Setting the uniaxial stress of WMo3N4 (Fmm2) by adjusting the strain along [010] under uniaxial stress

The aim is to find the strain along [010] under uniaxial stress giving WMo3N4 (Fmm2) a uniaxial stress of −9.798 GPa, accurate to 0.900 GPa. Each run is a PBEsol calculation in VASP. The set of possible runs is fixed: -1.6, -0.8, +0.8 and +1.6 %.

At +1.6 %, the first value obtained is 8.228 GPa. So far the result is too high, and we know that more stretching needs more tensile stress. That points to −0.8 % as the next setting. It gives −4.532 GPa. A linear estimate from the last two runs gives about −1.79 %. The nearest setting we can use is −1.6 %, and it yields −9.358 GPa. The result lies within the tolerance, which ends the search after three runs.